## Which share of Hf replaced by Sc yields the wanted volume per atom for HfB2 (P6/mmm)

At what share of Hf replaced by Sc does HfB2 (P6/mmm) have a volume per atom of 9.85 Å³, within 0.01 Å³? PBEsol runs in VASP are used to find out. The available settings are 0, 25, 50, 75 and 100 %, and nothing in between can be run.

Starting at 50 % yields 9.77 Å³. Too low so far. With a single point the direction is unknown, so 0 % is tried next, giving 9.73 Å³. The result drifted from the target. Reversing to 100 % gives 9.85 Å³. This lies within the tolerance. Done in three runs.